Matching a prescribed volume per atom within crystals that contain indium

Calculations with PBE in VASP 6.6.1, carried out for one candidate at a time, are used to find which of 12 crystals that contain indium has a volume per atom of 23.2 Å³ within 0.4 Å³.

The candidates and their previously known mean atomic mass are as follows.

\begin{tabular}{lrr}
\hline
candidate & structure & mean atomic mass (u) \\
\hline
TaInS3 & I4/mcm & 78 \\
InSe & P2\_13 & 97 \\
InSb2As3 & P4/mmm & 97 \\
In3Cl & Cu3Au type & 95 \\
GaInSe & Immm & 88 \\
InAlSb2 & R3m & 96 \\
In4O & I-43m & 95 \\
In4Ru & F-43m & 112 \\
RbIn & Fd-3m & 100 \\
InSbO & P-6m2 & 84 \\
NbIn4P3 & P6/mmm & 81 \\
InSbTe3 & P3m1 & 124 \\
\hline
\end{tabular}

Earlier results for crystals that contain indium show that those with a higher mean atomic mass mostly have a larger volume per atom. This trend guides the choice of candidates.

The search begins with In4O, whose volume per atom comes out as 27.4 Å³. Since the result is too high, InSbO is chosen next for its lower mean atomic mass (84 u). Its calculation yields 23.2 Å³. This crystal thus meets the target of 23.2 Å³ within the tolerance and ends the search after two runs.